Goal: find the strain along [100] under uniaxial stress at which ZrHfSe4 (P2_1/m) has a minimum direct gap of 1.52 eV, within 0.01 eV. We use GLLB-SC calculations in GPAW. The structures used here come from an earlier relaxation with r2SCAN. Values are available at -3, -2, -1 and 0 %. Other settings have no entries.

At 0 %, the first run gives 1.46 eV. The first result, from an end setting, was too low. Settings on one side are all that is left. We try -2 % next. The result is 1.52 eV. That is within the tolerance. In total the search took two runs.